Aim of this series: the pressure giving Al4As3N (Amm2) a density of 4.00 g/cm³ within 0.02 g/cm³, found from runs with PBEsol in VASP 6.6.1. Only the settings 0, 2, 4, 6 and 8 GPa were available for runs.

First run at 0 GPa: 3.76 g/cm³.

The value so far was too low. Since pressure raises the density, the next run used 2 GPa, on the side this pointed to, and gave 3.85 g/cm³.

A linear estimate placed the target at about 5.3 GPa. The run was made at 6 GPa instead, as the nearest possible setting, and gave 4.01 g/cm³.

This result was close enough to the target of 4.00 g/cm³, within the tolerance, and the search was finished.